**Target uniaxial stress of La2Ga8Co (P4/mmm): determination of the required strain along [100] under uniaxial stress**

At which strain along [100] under uniaxial stress does the uniaxial stress of La2Ga8Co (P4/mmm) come to -3.15 GPa, within 0.30 GPa? This is answered by PBEsol calculations carried out in GPAW. Results can be obtained at -2, -1, +1 and +2 % and at no intermediate or additional settings.

The calculation at +1 % yields 1.39 GPa.
It is known that more stretching needs more tensile stress. With the current value too high, -1 % was therefore chosen next, and -1.48 GPa was obtained.
A linear estimate from the last two runs puts the target near -2.2 %. At -2 %, the closest setting available, -3.01 GPa is obtained.
Since the target is reached within the tolerance, the search is complete.